**Search over pressure for a given volume per atom of ScZrInCo2 (Cmmm)**

The aim is to find the pressure at which the volume per atom of ScZrInCo2 (Cmmm) reaches 15.06 Å³, within 0.04 Å³. This is determined from LDA calculations in VASP 6.6.1. No runs can be made at settings other than 0, 2.5, 5 and 7.5 GPa.

A first run at 0 GPa yields 15.84 Å³. The next run uses 2.5 GPa and gives 15.57 Å³. It was chosen because the value so far is too high and pressure lowers the volume per atom. The last two runs define a straight line that meets the target at about 7.2 GPa. Running at the nearest available setting, 7.5 GPa, gives 15.09 Å³. The value falls inside the tolerance, which ends the search.